**CaZn2Sb2 (P-3m1): setting the volume per atom with the pressure**

The question here is at which pressure the volume per atom of CaZn2Sb2 (P-3m1) reaches 24.2 Å³, within 0.1 Å³. We answer it with PBE calculations in GPAW. The available settings are limited to 0, 2, 4 and 6 GPa.

Our first try is at 0 GPa, which gives 26.0 Å³. Our current value is too high, and pressure lowers the volume per atom. The search therefore moves to 2 GPa, which gives 25.0 Å³. Drawing a straight line through the last two results, we expect the target near 3.6 GPa. We take the closest available setting, 4 GPa, and get 24.1 Å³. This is close enough to the target, and no further runs are needed.

Here is a summary of all the runs above, kept in the order in which they were carried out.

\begin{tabular}{lr}
\hline
pressure (GPa) & volume per atom (Å³) \\
\hline
0 & 26.0 \\
2 & 25.0 \\
4 & 24.1 \\
\hline
\end{tabular}